### Screening crystals that contain silicon for a specified density

The density of 14 crystals that contain silicon is calculated one candidate at a time, with PET-OMat-S in UPET 0.3.1, until one reaches 8.084 g/cm³ within 0.200 g/cm³. Known mean atomic mass of the candidates:

| candidate | structure | mean atomic mass (u) |
|---|---|---|
| LaTiFe4Si4 | C2/m | 52.2 |
| Si3Sn | Fmm2 | 50.7 |
| SiGe2C3 | P3m1 | 34.9 |
| Ti2Si3Ge | C2 | 42.1 |
| Si4GeC | P3m1 | 32.8 |
| Ni3PtSi4 | R3 | 60.4 |
| VMoSi | half-Heusler | 58.3 |
| Hf3Co3Si2Ge | P-6 | 93.5 |
| SiGe3Sn6Pb2 | C2 | 114.4 |
| ZrNi2PdSi4 | Pm | 53.4 |
| TiSiSnC | Pmm2 | 51.7 |
| Mo5Si3 | P6_3/mcm | 70.5 |
| Ni2IrSi6 | P-3m1 | 53.1 |
| Co2PtRuSi4 | Pm | 65.8 |

Earlier results for crystals that contain silicon show that a higher mean atomic mass mostly goes with a higher density. This guides the choice of candidates. The first candidate is Si4GeC, with a density of 3.152 g/cm³. The result lies below the target, so Hf3Co3Si2Ge is tried next, as its mean atomic mass is higher (93.5 u). It gives 10.552 g/cm³. Following a linear estimate, the target should lie at a mean atomic mass of about 73.3 u. No remaining crystal is closer to this than Mo5Si3, at 70.5 u. Its result is 8.022 g/cm³. That is close enough to the target, and this crystal is the one looked for.